The search covers 8 crystals that contain cobalt. The goal is a density of states near the Fermi level of 0.329 states/eV per atom, within 0.030 states/eV per atom. Each candidate is calculated in turn with optB86b-vdW in VASP 6.6.1. The structures were not relaxed with the method used here. They were relaxed with r2SCAN first. For all candidates the mean atomic mass is known in advance.

```
candidate           mean atomic mass (u)
CoNiRuSi6 (I4mm)                   43.02
CoMo2 (I4/mcm)                     83.61
Al4CoIr2 (R-3m)                    78.76
CoPt3 (Cu3Au type)                161.04
CoPdO2 (R-3m)                      49.34
CoSi2 (fluorite)                   38.37
CoNi3SiGe3 (Pm)                    60.12
CoCu2Sn (Heusler)                  76.18
```

Earlier results for crystals that contain cobalt show that a higher mean atomic mass mostly goes with a higher density of states near the Fermi level. This guides the choice among the candidates.

The search starts with CoNiRuSi6, whose density of states near the Fermi level is 0.377 states/eV per atom. Since this exceeds the target, the search moves to a lower mean atomic mass. CoSi2 has 38.37 u and gives 0.342 states/eV per atom. This is the crystal sought. The search took two runs.